At which share of Sb replaced by P does the lattice parameter a of In2SbAs (P3m1) come to 4.2253 Å, within 0.0100 Å? Calculations with PBEsol, run in the unnamed plane-wave code, are used to settle this. Runs are possible only at the following settings: 0, 33.3, 66.7 and 100 %.

The initial run is made at 33.3 % and returns 4.3696 Å. The value lies above the target. Since one run alone does not reveal the direction, a second run is made at 100 %, which gives 4.2194 Å. The result is within the tolerance, so the workflow accepts it and stops the search.